Task for HfPdWSi (Pmmm): tune the pressure until the lattice parameter b hits 4.23 Å, within 0.01 Å. All runs use PBE in the unnamed code. We can run the calculations only at 0, 2.5, 5 and 10 GPa.

At 5 GPa the calculation returns 4.20 Å. The current value is too low. Because pressure usually shortens the lattice parameters, the search continues with 0 GPa and gets 4.23 Å. This meets the target of 4.23 Å, so no further runs are needed.